Target: a band gap of 0.249 eV for Ca3Zn6BiAs3P2 (P31m), within 0.008 eV. Variable: strain along [11-20] under uniaxial stress. Method: PBE in VASP. Runs can be made only at -1.6, -0.8, 0, +0.8 and +1.6 %. Settings in between cannot be run.

The search begins at 0 %, with a result of 0.316 eV.

Too high. A single run cannot tell which way to go. The next run is at −1.6 %: 0.348 eV.

Reverse the direction. The run at +0.8 % gives 0.247 eV.

This lies within the tolerance. The search ends.

The runs described so far are listed below in order.

| strain (%) | band gap (eV) |
|---|---|
| 0 | 0.316 |
| −1.6 | 0.348 |
| 0.8 | 0.247 |